# Finding the biaxial strain in the (001) plane at which AlBN2 (Cm) reaches a target density

Calculations with rev-vdW-DF2 in Quantum ESPRESSO were used to determine the biaxial strain in the (001) plane at which AlBN2 (Cm) attains a density of 3.044 g/cm³, within 0.005 g/cm³. Only the settings -1, -0.5, 0, +0.5 and +1 % are accessible in the present set of runs.

Our initial setting of 0 % gives 3.003 g/cm³.

At this stage the result was too low. It is known that stretching a crystal usually lowers its density, so -0.5 % was chosen next, giving 3.029 g/cm³.

A straight line through the last two runs reaches the target at about -0.79 %. The nearest available setting, -1 %, gives 3.055 g/cm³.

Neither -1 % nor -0.5 %, which are neighbouring settings, gives a result within the tolerance, although the target of 3.044 g/cm³ lies between their values. The closest result is that of -1 %, namely 3.055 g/cm³. A linear estimate between the two points gives about -0.79 %.